At which biaxial strain in the (100) plane does the volume per atom of Sb2O5 (P2_1/c) come to 11.45 Å³, to within 0.02 Å³? This question is addressed through r2SCAN calculations carried out in the unnamed code. It should be noted that results can be obtained only at -1.6, -0.8, 0, +0.8 and +1.6 %.

The initial run was made at −0.8 % and produced 11.34 Å³. Because stretching a crystal usually gives it more volume, a value that is too low indicates which side of the range to pursue. The run at +0.8 % was chosen on that basis and yields 11.56 Å³. On a straight-line estimate through the last two results, the target lies at about 0.00 %. The next run was therefore made at 0 %, the nearest possible setting, and gave 11.44 Å³. This lies within the tolerance of the target, and the search is concluded after three runs.

For reference, all runs reported so far are summarised in the table below, in order of execution.

| strain (%) | volume per atom (Å³) |
|---|---|
| −0.8 | 11.34 |
| 0.8 | 11.56 |
| 0 | 11.44 |